Biaxial strain in the (0001) plane and the volume per atom of Zr2CdHgS6 (R32)

Calculations with PET-OMAD-S in UPET 0.3.1 show at which biaxial strain in the (0001) plane the volume per atom of Zr2CdHgS6 (R32) comes to 22.051 Å³, within 0.020 Å³. We can compute results at -1.6, -0.8, 0, +0.8 and +1.6 %, and at no other setting.

At 0 %, the first run yields 21.960 Å³. The current result is too low. Because stretching a crystal usually gives it more volume, the search turned to +1.6 %, which gave 22.148 Å³. Drawing a straight line through the last two results gives about +0.77 %. The run at +0.8 %, the nearest setting, yields 22.049 Å³. This is within the tolerance, and the search ends.

All runs described above are listed here in order.

| strain (%) | volume per atom (Å³) |
|---|---|
| 0 | 21.960 |
| 1.6 | 22.148 |
| 0.8 | 22.049 |